Finding the pressure that gives GaN (zinc blende) a target band gap

We look for the pressure that brings the band gap of GaN (zinc blende) to 2.061 eV, allowing a deviation of 0.010 eV. Each run uses PBE in Quantum ESPRESSO 7.5. The geometry of each crystal was taken from a previous relaxation with PBEsol. Only the settings 0, 2, 4, 6 and 8 GPa are available for the runs, so the answer has to be one of these.

The search begins with a run at 0 GPa, which gives 1.805 eV.

Next comes 2 GPa, which gives 1.872 eV. It is chosen because the first run, made at the extreme setting, gave a value that was too low, so only settings on the opposite side are left to try.

From a straight line through the two latest points, the target should be near 7.6 GPa. At 8 GPa, the nearest possible setting, we get 2.060 eV.

That result is close enough to 2.061 eV, and the search stops after three runs.

The table below lists every run described above, in the order in which it was made.

```
pressure (GPa),band gap (eV)
0,1.805
2,1.872
8,2.060
```